**Selecting one of the crystals of space group R3 by band gap**

Among 11 crystals of space group R3, I searched for one with a band gap within 0.1 eV of 1.9 eV, calculating the candidates one at a time with LDA in SIESTA. I had relaxed the crystal structures with PBE before these calculations.

I already had the mean atomic mass for each candidate, as given below.

```
candidate   mean atomic mass (u)
Zn2GeSnO6                  41.81
MnBiO3                     62.38
Si3Ge3N8                   29.59
Al3InO6                    29.18
ZnCdSn2O6                  51.12
Co4Si3Ge                   49.08
LiTaNbHO6                  37.78
Si3Ge                      39.22
ScIn3O6                    48.54
Ga3In3WO12                 48.92
HfZnCdGeO6                 52.49
```

I relied on a trend seen in earlier results for crystals of space group R3: where the mean atomic mass is higher, the band gap mostly falls. The first candidate is LiTaNbHO6, and its band gap comes out as 3.5 eV. The result lies above the target, so the next candidate was ZnCdSn2O6, with a higher mean atomic mass of 51.12 u. Its result is 1.0 eV. A straight line through the last two results puts the target at a mean atomic mass of about 46.32 u. Of the remaining candidates, ScIn3O6 comes closest (48.54 u), and it gives 1.9 eV. So this is the crystal that the search was meant to find, reached after three runs.